Target: a density of states near the Fermi level of 0.83 states/eV per atom ± 0.01 states/eV per atom for Mn3Ga2Co3N2 (Pmmm), by adjusting the biaxial strain in the (100) plane. Calculations: PBEsol, Quantum ESPRESSO. Runs are only possible at the settings -3, -2, -1 and 0 %.

At 0 %, the calculation gives 0.87 states/eV per atom. -1 % is tried next and gives 0.83 states/eV per atom. It was the only direction left, because the first run used an extreme setting and its value was too high. The result lies within the tolerance, and the search ends after two runs.